For HC2 (P2_1/c), the lattice parameter b depends on the pressure. This search finds the pressure that gives a lattice parameter b of 4.4830 Å, within 0.0100 Å. The calculations are done with r2SCAN+D3(BJ) in the unnamed code. The available settings are limited to 0, 2, 4 and 6 GPa.

The search starts at 0 GPa. The result is 4.6375 Å.

The current value is too high. It is known that pressure usually shortens the lattice parameters. The search therefore moves to 4 GPa, which gives 4.4125 Å.

The last two results define a straight line. This line meets the target at about 2.7 GPa. The next run uses the nearest setting, 2 GPa, and gives 4.4875 Å.

This value lies within the tolerance. The search is complete after three runs.